To find which of 9 crystals that contain antimony has an elastic constant C11 within 1 GPa of 171 GPa, I calculated the candidates in turn with LDA, using CP2K. Earlier calculations give the mean nearest-neighbour distance for each candidate, as follows:

| candidate | structure | mean nearest-neighbour distance (Å) |
|---|---|---|
| InSbAsN | P3m1 | 2.3283 |
| AlIn2Sb2As | P3m1 | 2.6152 |
| InSbTe2Se | R3m | 2.8817 |
| AlBSbAs | R3m | 2.2113 |
| BiSbSe3 | R3m | 2.8501 |
| GaSbTe2Se | R3m | 2.8249 |
| AlSbTe2Se | R3m | 2.7975 |
| In2SbP | R-3m | 2.7952 |
| Bi2SbS3 | P3m1 | 2.7894 |

For crystals that contain antimony, previous results suggest that a larger mean nearest-neighbour distance tends to mean a lower elastic constant C11, and I picked candidates accordingly.

For InSbAsN, my first calculation, I got 107 GPa.

That was too low. I tried AlBSbAs next, with a mean nearest-neighbour distance of 2.2113 Å, which is smaller, and found 171 GPa.

So this one fits, and I did not need to look further.